This search looked for a crystal among 11 films that contain copper with a work function of 4.25 eV, within 0.04 eV. The work function was computed one candidate at a time, with PBEsol in VASP 6.6.1. The table below lists the mean nearest-neighbour distance of each candidate, taken from earlier calculations.

| candidate | crystal structure | film | mean nearest-neighbour distance (Å) |
|---|---|---|---|
| CoCu3Ag(010) | Imm2 | 7.2 Å | 2.4924 |
| Hf2Cu(100) | I4/mmm | 7.8 Å | 2.7438 |
| TiCu2(001) | Cmcm | 4.4 Å | 2.5085 |
| Cu3Sn(001) | Pmmn | 9.6 Å | 2.5645 |
| Cd5Cu2Ag3(11-20) | – | 8 Å, Cu at the surface | 2.6861 |
| Mg3Al4Tl2Cu3(001) | – | 11 Å, Tl at the surface | 2.5981 |
| CuSn(11-20) | NiAs type | 4.1 Å | 2.5557 |
| TaCu(10-10) | R-3m | 4.8 Å | 2.5684 |
| AlCu(11-20) | R-3m | 8.2 Å | 2.5370 |
| CuAsS(001) | Pnma | 8.1 Å | 2.2003 |
| CuSb(001) | – | 7 Å, Sb at the surface | 2.5245 |

For films that contain copper, earlier results had shown that a larger mean nearest-neighbour distance mostly went with a smaller work function. The next candidate was chosen with this in mind.

The search began with Cu3Sn(001). Its work function came out as 4.37 eV. The value was too high. The next candidate therefore had a larger mean nearest-neighbour distance: Mg3Al4Tl2Cu3(001), with 2.5981 Å, which gave 4.12 eV. From a straight line through the last two results, the target corresponded to a mean nearest-neighbour distance of about 2.5806 Å. Among the candidates left, TaCu(10-10) was nearest at 2.5684 Å. Its result was 4.32 eV. The search was stopped because no untried candidate had a mean nearest-neighbour distance between 2.5684 Å and 2.5981 Å, which was the range where the results and the search rule placed the wanted crystal. The nearest value found was 4.32 eV, for TaCu(10-10).